## Selection of crystals that contain palladium by density of states near the Fermi level

The target is a density of states near the Fermi level of 0.464 states/eV per atom, with a tolerance of 0.030 states/eV per atom. The candidates are 17 crystals that contain palladium. The density of states near the Fermi level comes from AM05 calculations in SIESTA 5.4.2, one crystal at a time. Structures were relaxed beforehand with r2SCAN.

Known values of mean atomic mass for the candidates:

<table>
<tr><th>candidate</th><th>mean atomic mass (u)</th></tr>
<tr><td>MnPd2Sn (Heusler)</td><td>96.62</td></tr>
<tr><td>Fe2Co2Pd (R3m)</td><td>67.20</td></tr>
<tr><td>Zr2TiPdSi4 (Pm)</td><td>56.13</td></tr>
<tr><td>LiPd2Sn (Heusler)</td><td>84.62</td></tr>
<tr><td>Pd3PtSi4 (Pm)</td><td>78.34</td></tr>
<tr><td>Ti2Pd (I4/mmm)</td><td>67.38</td></tr>
<tr><td>AgPd2Sn (Heusler)</td><td>109.86</td></tr>
<tr><td>ZnPdO2 (R-3m)</td><td>50.95</td></tr>
<tr><td>LaPd2As2 (I4/mmm)</td><td>100.32</td></tr>
<tr><td>Pd2Si (P6_3/mmc)</td><td>80.31</td></tr>
<tr><td>LaPd2Sb2 (P4/nmm)</td><td>119.05</td></tr>
<tr><td>Ti2V2PdSi3 (Pm)</td><td>48.54</td></tr>
<tr><td>InNi3Pd3Sn (Pmm2)</td><td>91.11</td></tr>
<tr><td>NiPd2Sn (Heusler)</td><td>97.56</td></tr>
<tr><td>SrPd2As2 (I4/mmm)</td><td>90.06</td></tr>
<tr><td>CoPdPtSi3 (P4mm)</td><td>74.11</td></tr>
<tr><td>FePdO2 (R-3m)</td><td>48.57</td></tr>
</table>

Earlier data on crystals that contain palladium link the mean atomic mass to the density of states near the Fermi level. A higher mean atomic mass there mostly means a lower density of states near the Fermi level. This directs the search.

1. The first run is for LiPd2Sn. Its density of states near the Fermi level is 0.396 states/eV per atom.
2. Too low. Pd2Si is chosen next for its lower mean atomic mass of 80.31 u. The result is 0.453 states/eV per atom.

The search ends with this crystal, after two runs. Its result is within the tolerance.